The target is a volume per atom of 13.95 Å³ for Ti2Ni2Si3Ge (Pm), within 0.01 Å³. I varied the strain along [100] under uniaxial stress and calculated each setting with MACE-MPA-0 in MACE 0.3.16. Any run would have to use one of -2, -1, 0, +1 and +2 %.

The first run, at -1 %, gives 13.89 Å³. Right now the value is too low. Since stretching a crystal usually gives it more volume, I moved to +1 %. The value there is 13.95 Å³. That is within the tolerance, so the search stops here.